**Screening crystals of space group C2/m for a target effective hole mass**

Goal: among 9 crystals of space group C2/m, find one with an effective hole mass of 1.4 mₑ within 0.1 mₑ. Each candidate is calculated in turn with PBEsol using the unnamed code. Listed below is the minimum direct gap for each candidate, taken from earlier calculations.

```
candidate,minimum direct gap (eV)
Mg6Se5S,1.971
Y6AlGaN8,0.748
Li3Al2GaO6,5.430
Mg2ZnHg3O6,1.695
SrCa4O5,3.710
YAlN2,0.710
Y6AlInN8,0.830
Y2Si2S7,1.829
Li2AlGaO4,5.036
```

Earlier results for crystals of space group C2/m show that those with a larger minimum direct gap mostly have a larger effective hole mass. This guides the choice.

First up: Mg6Se5S, with an effective hole mass of 0.4 mₑ.

Too low. Turning to a larger minimum direct gap, the next candidate is Li3Al2GaO6 (5.430 eV), which gives 1.3 mₑ.

After two runs, Li3Al2GaO6 gives 1.3 mₑ, which meets the target of 1.4 mₑ.